# Hf2WMoN4 (C2/m): pressure required for a target lattice parameter a

At what pressure does the lattice parameter a of Hf2WMoN4 (C2/m) come to 12.648 Å, within 0.002 Å? This is settled by calculations with PBE in CP2K 2026.2. Runs could be performed at 0, 1.5, 3 and 4.5 GPa and at no other settings.

The first run, at 0 GPa, gives 12.696 Å. It is known that pressure usually shortens the lattice parameters. As the current value is too high, the next run uses 3 GPa and gives 12.664 Å. By a linear estimate from the last two runs, the target lies at about 4.5 GPa. The nearest setting, 4.5 GPa, yields 12.648 Å. The result meets the target of 12.648 Å within the tolerance, so the search stops here.